Among 11 crystals of two elements, I searched for one with a band gap within 0.090 eV of 0.927 eV, calculating the candidates one at a time with rev-vdW-DF2 in CP2K.

I already had the mean atomic mass for each candidate, as given below.

```json
[
  {"candidate": "ZnAg3", "structure": "Cu3Au type", "mean atomic mass (u)": 97.2},
  {"candidate": "P2Se5", "structure": "Fdd2", "mean atomic mass (u)": 65.3},
  {"candidate": "KH", "structure": "rock salt", "mean atomic mass (u)": 20.1},
  {"candidate": "AlSb", "structure": "zinc blende", "mean atomic mass (u)": 74.4},
  {"candidate": "Ge3N4", "structure": "P6_3/m", "mean atomic mass (u)": 39.1},
  {"candidate": "Ti2Ag", "structure": "I4/mmm", "mean atomic mass (u)": 67.9},
  {"candidate": "InSe", "structure": "I4/mcm", "mean atomic mass (u)": 96.9},
  {"candidate": "LaPd3", "structure": "Cu3Au type", "mean atomic mass (u)": 114.5},
  {"candidate": "SiC", "structure": "P6_3mc", "mean atomic mass (u)": 20.0},
  {"candidate": "BSb", "structure": "zinc blende", "mean atomic mass (u)": 66.3},
  {"candidate": "SiGe4", "structure": "C2/m", "mean atomic mass (u)": 63.7}
]
```

I relied on a trend seen in earlier results for crystals of two elements: where the mean atomic mass is higher, the band gap mostly falls.

The first candidate is KH, and its band gap comes out as 3.425 eV. The result lies above the target, so the next candidate was InSe, with a higher mean atomic mass of 96.9 u. Its result is 0.000 eV. A straight line through the last two results puts the target at a mean atomic mass of about 76.1 u. Of the remaining candidates, AlSb comes nearest, at 74.4 u. It gives 1.243 eV. After three runs, the search ends without a match. From the results so far and the rule that guided the search, I expected the wanted crystal to have a mean atomic mass between 74.4 u and 96.9 u, but none of the untried candidates falls in that range. The closest result was that of AlSb, at 1.243 eV.